Wanted is the pressure at which the maximum zone-centre phonon frequency without LO shift of Re (hcp) comes to 146.55 cm⁻¹, give or take 0.70 cm⁻¹. The answer comes from calculations with PET-OMAD-S in UPET 0.3.1. The available settings are limited to 0, 2, 4, 6 and 8 GPa.

At 2 GPa, the first calculation gives 151.68 cm⁻¹. The result lies above the target. The direction is not yet known from a single run. A second run at 4 GPa gives 156.00 cm⁻¹. By a straight line through the last two results, the target lies at about −0.4 GPa. The nearest setting available is 0 GPa. There the result is 146.84 cm⁻¹. The result is close enough to the target. No further runs are needed.